Search for a specific minimum optical phonon frequency among crystals of space group Imm2 that contain arsenic

To find a minimum optical phonon frequency of 37.37 cm⁻¹, within 3.00 cm⁻¹, among 11 crystals of space group Imm2 that contain arsenic, I ran PET-OMat-S+D3(BJ) calculations in UPET for one candidate after another.

From earlier calculations, the bulk modulus is already available for all candidates:

| candidate | bulk modulus (GPa) |
|---|---|
| Al3AsP2 | 83.18 |
| Al2InAsP2 | 74.85 |
| Ga3In2AsP4 | 70.43 |
| Al2In5As6P | 59.95 |
| Ga3SbAsP | 63.27 |
| Al3Ga2As3P2 | 75.95 |
| Al5AsP4 | 84.66 |
| AlGa4In2As7 | 62.89 |
| Al2InSbAs2 | 59.61 |
| AlGa2As2P | 73.40 |
| B3AsP2 | 149.48 |

Among crystals of space group Imm2 that contain arsenic, a higher bulk modulus has generally gone together with a higher minimum optical phonon frequency in earlier results. The selection here is guided accordingly.

For the first candidate, Ga3In2AsP4, the minimum optical phonon frequency comes out as 54.13 cm⁻¹.

Since the result is above the target, I chose a crystal with a lower bulk modulus, namely AlGa4In2As7 (62.89 GPa), which gave 38.25 cm⁻¹.

This crystal is accordingly the one that was being looked for, and no further candidates need to be examined.